Calculations with LDA in VASP are used to find out at which biaxial strain in the (001) plane the volume per atom of CrN (rock salt) equals 8.405 Å³, to within 0.030 Å³. Only the settings -2.4, -1.2, 0, +1.2 and +2.4 % can be computed.

The starting point is 0 %, and the result there is 8.072 Å³. A result that is too low can be corrected with a known relation, namely that stretching a crystal usually gives it more volume. Following it, the search continues at +1.2 %, which gives 8.237 Å³. A linear estimate from the last two results places the target near +2.4 %. The next run is therefore at +2.4 %, the closest setting available, and it gives 8.402 Å³. That is close enough to the target of 8.405 Å³, and the search stops after three runs.